This report tracks a search for the share of S replaced by Se that brings the maximum zone-centre vibration frequency of SrS (rock salt) to 201.16 cm⁻¹ within 3.00 cm⁻¹, using PBEsol in Quantum ESPRESSO 7.5. Calculations can be run at 0, 25, 50, 75 and 100 % and at no other settings.

Run 1 at 0 % gives 217.42 cm⁻¹.
Result of the first run: too high, at the end of the range of settings. The search therefore continues on the one remaining side, with 50 %, which gives 184.65 cm⁻¹.
A straight line through the last two runs reaches the target at about 25 %. The nearest available setting, 25 %, gives 200.27 cm⁻¹.
That lies within tolerance of the target of 201.16 cm⁻¹. The search ends after three runs.

The runs described above are collected below in the order they were carried out.

```
share replaced (%)  max. vibration at Γ (cm⁻¹)
0                                       217.42
50                                      184.65
25                                      200.27
```